Using SevenNet-0 in SevenNet, I searched for the biaxial strain in the (0001) plane at which the density of Ga2SbP (P3m1) equals 4.942 g/cm³, within a tolerance of 0.010 g/cm³. Runs are possible only at the following settings: -2, -1, 0, +1 and +2 %.

I began at 0 %, which gave 4.876 g/cm³. With the result too low, I relied on the fact that stretching a crystal usually lowers its density. That points towards -2 %, which gave 5.006 g/cm³. On a straight line through the two latest runs, the target falls at about -1.0 %. The run at -1 %, the closest available, gave 4.942 g/cm³. As this is within the tolerance, no further runs were needed. The search took three runs in total.